### Crystals of space group Immm: picking a crystal with the desired mean nearest-neighbour distance

There are 12 crystals of space group Immm to choose from, and the goal is a mean nearest-neighbour distance of 1.926 Å within 0.030 Å. Candidates are calculated in turn with r2SCAN in VASP 6.6.1. The mean atomic mass is already known for every candidate and is listed below.

```
candidate  mean atomic mass (u)
Nb3VO8                     38.1
Zr2Hf3N5                   78.8
Zr3V2N5                    44.6
ScAl2N3                    23.5
Ta3NbSiC3                  87.5
Si2GeSnO8                  31.3
AlW3                      144.6
Hf3SiO8                    57.6
YSc2In2N5                  47.8
GaIn2Se3                   89.4
Mg5Se4S                    46.9
Lu2TaNbO8                  62.6
```

The choice follows a trend seen in earlier results for crystals of space group Immm: those with a higher mean atomic mass mostly have a larger mean nearest-neighbour distance as well. The first candidate is Lu2TaNbO8, with a mean nearest-neighbour distance of 2.014 Å. To bring the value down, the next candidate has a lower mean atomic mass: Hf3SiO8 (57.6 u). The result is 1.908 Å. That is within the tolerance, so this crystal is the one being looked for.